Calculations with r2SCAN in VASP are used to determine the share of Ge replaced by Si at which the mean nearest-neighbour distance of K3AuGe4 (Pmmn) equals 2.7584 Å, within 0.0009 Å. Only a limited set of settings is available for the calculations, namely 0, 37.5, 62.5, 75 and 100 %.

The first run, at 0 %, gives 2.8395 Å.

The value from the first run, made at a limiting setting, is too high. The search is thus confined to one side, and 37.5 % is tried next, giving 2.7925 Å.

Drawing a straight line through the two most recent results places the target at about 65 %. The calculation is carried out at 62.5 %, the setting closest to this, giving 2.7756 Å.

A straight line through the last two runs reaches the target at about 88 %. The nearest available setting is 100 %, which gives 2.7585 Å.

The result agrees with the target within the tolerance, so the search is stopped after four runs.